## The lattice parameter c of BaCaZrHfO6 (Pmmm) as a function of the pressure

To determine the pressure at which BaCaZrHfO6 (Pmmm) attains a lattice parameter c of 5.7530 Å, within 0.0050 Å, a series of PBEsol calculations was carried out in VASP 6.6.1. Calculations are available only at 0, 3, 6 and 9 GPa, so the search is confined to these settings.

A first run at 0 GPa produces 5.8419 Å. It is known that pressure usually shortens the lattice parameters. As the result so far was too high, the search continued with 6 GPa, yielding 5.7789 Å. A straight line through the last two results reaches the target at about 8.5 GPa. The nearest available setting is 9 GPa, which gives 5.7505 Å. That result falls within the tolerance, which brought the search to an end.